**Finding the biaxial strain in the (001) plane that gives FeS2 (Pnnm) a chosen strain normal to the plane**

Calculations with r2SCAN in VASP are used to find out at which biaxial strain in the (001) plane the strain normal to the plane of FeS2 (Pnnm) equals -0.9 %, within 0.1 %. Only the following settings are available for runs: -2, -1, +1 and +2 %.

We begin at -2 % and obtain 1.0 %. At this stage the value is too high. Physics helps with the next step: a crystal that is stretched in a plane usually gets thinner across it. We therefore choose +1 %, which gives -0.4 %.

From a straight line through the last two points we estimate +2.1 %. The closest setting available is +2 %, giving -0.9 %. Since this is within the tolerance, the search is finished after three runs.